Which of 12 nitrogen-doped crystals that contain oxygen has a substitution energy of 5.53 eV, within 0.08 eV? To answer this, the substitution energy was calculated one candidate at a time using SevenNet-l3i5 in SevenNet. For each of the candidates, the change in volume per atom had already been calculated previously, and the values are listed below.

| candidate | crystal structure | defect | change in volume (%) |
|---|---|---|---|
| Ba3ZrTi2O9 | Cmm2 | N-doped, cell of 30 atoms | 0.452 |
| NbRuO4 | Cmmm | N-doped, cell of 24 atoms | 0.109 |
| CuO | P4_2/mmc | N-doped, cell of 32 atoms | -0.339 |
| TaAlPb2O6 | P4/mmm | N-doped, cell of 30 atoms | 0.080 |
| GeO2 | P4_2/mnm | N-doped, cell of 24 atoms | 0.424 |
| Ba2CuO3 | Immm | N-doped, cell of 30 atoms | 0.487 |
| Ba2TiSnO6 | P4mm | N-doped, cell of 40 atoms | 0.510 |
| MgO | rock salt | N-doped, cell of 32 atoms | 0.887 |
| LiTiO2 | P4/mmm | N-doped, cell of 32 atoms | 0.230 |
| Sr2PdO3 | Immm | N-doped, cell of 30 atoms | 0.625 |
| Ga2O3 | C2/m | N-doped, cell of 30 atoms | 0.499 |
| In2O3 | Ia-3 | N-doped, cell of 40 atoms | 0.455 |

Among nitrogen-doped crystals that contain oxygen, previous results suggest that when the change in volume per atom is larger, the substitution energy is mostly higher too, so this relation was used to select candidates. The first calculation was done for N-doped LiTiO2, and the result is 2.90 eV. Since the result is too low, I chose a crystal with a larger change in volume per atom next, namely N-doped MgO (0.887 %), and it gives 5.51 eV. That is within the tolerance, which identifies this crystal as the one being searched for.